This search covers 14 gold-doped crystals and targets a change in volume per atom of 0.491 % within 0.100 %. The change in volume per atom is calculated for each candidate in turn, with PBE in the unnamed plane-wave code.

From earlier calculations, the candidates have the following values of distance to the site's neighbours.

| candidate | crystal structure | defect | mean distance to neighbours (Å) |
|---|---|---|---|
| MnFeNi5Pt | Pmm2 | Au-doped, cell of 32 atoms | 2.672 |
| Fe2Co2Ni3Pt | P4mm | Au-doped, cell of 32 atoms | 2.643 |
| Ga5In3Sb8 | Pm | Au-doped, cell of 32 atoms | 2.722 |
| ScAl | CsCl type | Au-doped, cell of 32 atoms | 2.930 |
| Zn2Al3InO8 | Cm | Au-doped, cell of 28 atoms | 2.222 |
| Ni5Pt3Si8 | Pm | Au-doped, cell of 32 atoms | 2.682 |
| MgBe8CdCu2 | P-4m2 | Au-doped, cell of 48 atoms | 2.679 |
| CoNiPt2Si4 | Pm | Au-doped, cell of 32 atoms | 2.662 |
| AlNi | R-3m | Au-doped, +1.6% biaxial strain in the (0001) plane, cell of 32 atoms | 2.717 |
| Ru | fcc | Au-doped, cell of 27 atoms | 2.762 |
| Co4NiSi10 | C2/m | Au-doped, cell of 30 atoms | 2.530 |
| NiPd5 | P-3m1 | Au-doped, cell of 24 atoms | 2.805 |
| Pd3Ru3Re2 | C2/m | Au-doped, cell of 32 atoms | 2.798 |
| Co3Ni2Si10 | C2/m | Au-doped, cell of 30 atoms | 2.531 |

Among gold-doped crystals, a larger distance to the site's neighbours has mostly gone with a smaller change in volume per atom in earlier results. We use this to pick candidates. Our first calculation, for Au-doped Ru, yields 0.967 %. To bring the value down, the search moves to a larger distance to the site's neighbours and takes Au-doped Pd3Ru3Re2 (2.798 Å), which gives 0.753 %. The value is above the target. The next candidate should have a larger distance to the site's neighbours. Au-doped NiPd5 has 2.805 Å, and it gives 0.714 %. The result is above the target. Next is Au-doped ScAl, with a larger distance to the site's neighbours of 2.930 Å, giving 0.497 %. With this result the crystal meets the target of 0.491 %, and we stop after four runs.